Among 10 crystals of two elements, which one has a Young's modulus of 136.73 GPa, within 10.00 GPa? To answer this, we calculate the Young's modulus with LDA in SIESTA, one candidate after another. The table below gives the volume per atom of each candidate, taken from earlier calculations.

| candidate | structure | volume per atom (Å³) |
|---|---|---|
| TaN | WC type | 10.40 |
| Si7Sn | I-42m | 21.43 |
| BaCl2 | fluorite | 30.51 |
| Li3In | Fm-3m | 16.84 |
| SnTe | rock salt | 30.81 |
| Bi3Sb5 | R3m | 31.35 |
| PtS2 | Pa-3 | 16.28 |
| TaAl3 | I4/mmm | 15.14 |
| YSe | zinc blende | 30.78 |
| InP | rock salt | 20.24 |

The choice is guided by a trend. For crystals of two elements, those with a larger volume per atom mostly show a lower Young's modulus. The first candidate is Li3In. Its Young's modulus comes out as 50.51 GPa. This is too low. The next candidate should have a smaller volume per atom. We take TaN, with a volume per atom of 10.40 Å³. It gives 658.41 GPa. A straight line through the last two results puts the target at a volume per atom of about 15.93 Å³. Of the remaining candidates, PtS2 comes nearest, at 16.28 Å³. It gives 127.22 GPa. The search is complete after three runs. This is the crystal sought.